Finding the biaxial strain in the (110) plane that gives CdO (zinc blende) the wanted in-plane stress

The question here is what biaxial strain in the (110) plane brings the in-plane stress of CdO (zinc blende) to 2.5 GPa, to within 0.2 GPa. Calculations with PBEsol in VASP answer it. The settings we could run are -2, -1, +1 and +2 %. Nothing in between was computed.

Starting point -2 %, result -1.9 GPa. The value so far is too low. Since more stretching needs more tensile stress, the next run goes to +1 %, which gives 1.1 GPa. A linear estimate gives about +2.4 %. The closest available setting is +2 %, with 2.4 GPa. That is within the tolerance, so the search stops here.